Among 10 crystals of space group Cmm2, we search for one whose mean nearest-neighbour distance is 2.419 Å within 0.030 Å. The candidates are calculated one by one with r2SCAN, using VASP.

The mean atomic mass is known beforehand for all candidates and is given in the following table.

```
candidate   mean atomic mass (u)
Hf2VIrO8                    60.7
V2MoO8                      29.6
TiTaW2                     149.1
Cr5W3                      101.4
NbW                        138.4
Be3CdTe2S2                  57.3
Mg3CdTe2S2                  63.1
Mg3ZnSe2S2                  45.0
Hf2WMoSi8                   71.8
Hf2TiNbS8                   62.9
```

Earlier results suggest a useful rule for crystals of space group Cmm2: those with a higher mean atomic mass mostly have a larger mean nearest-neighbour distance. The search followed this rule.

For Mg3CdTe2S2, the first candidate, the calculated mean nearest-neighbour distance is 2.573 Å. Since the value is too high, the next choice is Mg3ZnSe2S2, with a lower mean atomic mass of 45.0 u. Its result is 2.430 Å. That matches the target of 2.419 Å, and the search stops after two runs.